Which of these 12 crystals that contain oxygen reaches a density of 3.45 g/cm³ (within 0.10 g/cm³)? We check one candidate after another with vdW-DF2 calculations in VASP. Here are the candidates with their known mean atomic mass:

```json
[
  {"candidate": "BaW2O6", "structure": "P-31m", "mean atomic mass (u)": 66.78},
  {"candidate": "CSO", "structure": "R3m", "mean atomic mass (u)": 20.02},
  {"candidate": "Rb2Li2Br2O", "structure": "I4/mmm", "mean atomic mass (u)": 51.52},
  {"candidate": "LiAlO2", "structure": "R3m", "mean atomic mass (u)": 16.48},
  {"candidate": "CO2", "structure": "Pa-3", "mean atomic mass (u)": 14.67},
  {"candidate": "Sr2ScNbO6", "structure": "Fm-3m", "mean atomic mass (u)": 40.91},
  {"candidate": "NaTi2O4", "structure": "Pnma", "mean atomic mass (u)": 26.10},
  {"candidate": "Rb2K2Br2O", "structure": "I4/mmm", "mean atomic mass (u)": 60.71},
  {"candidate": "Sr2LaNbO6", "structure": "Fm-3m", "mean atomic mass (u)": 50.30},
  {"candidate": "TiVO3", "structure": "R3c", "mean atomic mass (u)": 29.36},
  {"candidate": "MgO", "structure": "rock salt", "mean atomic mass (u)": 20.15},
  {"candidate": "Mg4SeO3", "structure": "Pm-3m", "mean atomic mass (u)": 28.02}
]
```

To choose among the candidates, we lean on earlier results for crystals that contain oxygen. In those, a higher mean atomic mass mostly came with a higher density. The first candidate is BaW2O6, and its density comes out as 6.73 g/cm³. That is too high. The next candidate, NaTi2O4, has a lower mean atomic mass (26.10 u) and gives 3.90 g/cm³. A linear estimate from the last two results points to a mean atomic mass of roughly 19.63 u. The closest remaining candidate is CSO, at 20.02 u, which gives 1.54 g/cm³. That is too low, so we pick a crystal with a higher mean atomic mass next: MgO, whose mean atomic mass is 20.15 u. It gives 3.42 g/cm³. This crystal meets the target of 3.45 g/cm³ within the tolerance, and the search ends.